Share of In replaced by Ga required for a target density in In2CdS4 (Ama2)

Calculations with PET-MAD-S 1.6 in UPET determine the share of In replaced by Ga at which In2CdS4 (Ama2) has a density of 4.21 g/cm³, to within 0.02 g/cm³. Runs are available only at 0, 25, 50, 75 and 100 %.

The search begins at 50 %, with a result of 4.07 g/cm³. The value is too low, and one run does not show the direction. A second run at 100 % gives 3.93 g/cm³. A straight line through the last two runs reaches the target at about 0 %. The nearest available setting, 0 %, gives 4.25 g/cm³. Bracketed by 0 % and 50 %. The run at 25 % gives 4.20 g/cm³. The target is 4.21 g/cm³, and this result is within tolerance. The search ends after four runs. By interpolation, the value 4.21 g/cm³ is reached at about 20.0 %.